The question is which biaxial strain in the (0001) plane brings the density of ZrPtSnSe6 (R3) to 6.473 g/cm³ within 0.007 g/cm³. It is answered by runs with rev-vdW-DF2 in VASP. Results can be obtained at -1.6, -0.8, 0, +0.8 and +1.6 % only.

At 0 %, the first calculation gives 6.536 g/cm³. So far the value is too high. It is known that stretching a crystal usually lowers its density. This points to +1.6 % as the next setting. The result is 6.460 g/cm³. The runs at 0 % and +1.6 % bracket the target. The next run is at +0.8 %, which lies between the two. It gives 6.495 g/cm³. The results for +0.8 % and +1.6 % lie on either side of 6.473 g/cm³. These are neighbouring settings. Neither falls within the tolerance. The closer result comes from +1.6 %: 6.460 g/cm³. A straight line between them would reach 6.473 g/cm³ near +1.30 %.